# Target volume per atom of AlB3N4 (Amm2): determination of the required pressure

For AlB3N4 (Amm2), the pressure giving a volume per atom of 9.885 Å³ within 0.030 Å³ is located with rVV10 calculations in the unnamed code. Only 0, 0.5, 1, 1.5 and 2 GPa are supported as settings for new runs.

A first run is made at 0 GPa, giving 10.293 Å³. It is known that pressure lowers the volume per atom. With the current value too high, 1 GPa was therefore chosen next, and 10.007 Å³ was obtained. A linear estimate from the last two runs puts the target near 1.43 GPa. At 1.5 GPa, the closest setting available, 9.888 Å³ is obtained. Since the target is reached within the tolerance, the search is complete.